Calculations at the PBEsol level in SIESTA were used to locate the biaxial strain in the (0001) plane at which Al2Ga6AsP7 (P3m1) attains an effective electron mass of 0.285 mₑ, to within 0.006 mₑ. All calculations were carried out on structures that had been relaxed beforehand using r2SCAN. Runs can be carried out only at 0, +0.75, +1.5 and +2.25 %, with no intermediate settings.

The first run, at +1.5 %, gives 0.173 mₑ.

This falls below the target, so a second run at 0 % was needed to see which way to proceed, and it gives 0.284 mₑ. Since this is within the tolerance, the search is complete after two runs.